Log: effective hole mass of AlGa5As3P3 (Pm) as a function of biaxial strain in the (100) plane

Question for this entry: at which biaxial strain in the (100) plane does the effective hole mass of AlGa5As3P3 (Pm) come to 0.167 mₑ (within 0.002 mₑ)? I answer it with PBEsol runs in SIESTA. Before these runs, the structures were relaxed with PBE. I can only run the calculations at -2.25, -1.5, -0.75 and 0 %.

The first run, at 0 %, gives 0.159 mₑ. My starting point was already at the end of the range, and the result there was too low. That leaves only one direction to go, so the next run was −1.5 %, which gave 0.166 mₑ. Good enough: the result is within tolerance, and I made two runs in total.